**Picking a crystal by its mean nearest-neighbour distance from crystals that contain chlorine**

Suppose we need a mean nearest-neighbour distance of 2.78 Å, within 0.03 Å, and have 11 crystals that contain chlorine to choose from. Using r2SCAN+D3(BJ) in VASP 6.6.1, we calculate the mean nearest-neighbour distance of one candidate after another.

Here are the candidates with their known mean atomic mass:

```
candidate	structure	mean atomic mass (u)
MgCd2Cl6	P-31m	51
Bi2IClO2	Pmn2_1	102
ZnCdBr2Cl2	Cm	68
RbK3Se2Br6Cl6	R3m	58
YCl	R-3m	62
NaAgICl	P4/mmm	73
SiPCl	Cc	32
BiSeCl	P6_3mc	108
Li3AgCl4	Pm-3m	34
Bi2BrClO2	P4mm	94
PdH12C12N2Cl4	P-1	14
```

We can use a trend from earlier results: in crystals that contain chlorine, a higher mean atomic mass usually comes with a larger mean nearest-neighbour distance. The calculation for RbK3Se2Br6Cl6, the first candidate, gives 2.69 Å. Too low. We pick a crystal with a higher mean atomic mass, YCl (62 u), and get 2.76 Å. That matches 2.78 Å closely enough, and we have found our crystal.